We want the biaxial strain in the (001) plane at which Si2SnC3 (I-4m2) has a strain normal to the plane of -0.9 %. A deviation of up to 0.2 % is acceptable. The calculations use PBEsol in Quantum ESPRESSO 7.5. Only the settings -2.4, -1.2, +1.2 and +2.4 % are open to us.

We begin at -1.2 %. The result is 1.0 %. At this point the value is too high. A known fact helps here: a crystal that is stretched in a plane usually gets thinner across it. It points the search toward +2.4 %. The value for +2.4 % is -2.0 %.

Draw a straight line through the last two results. It meets the target near +1.1 %. We run the nearest setting, +1.2 %, and get -1.0 %. The result is close enough to -0.9 %. The search is complete after three runs.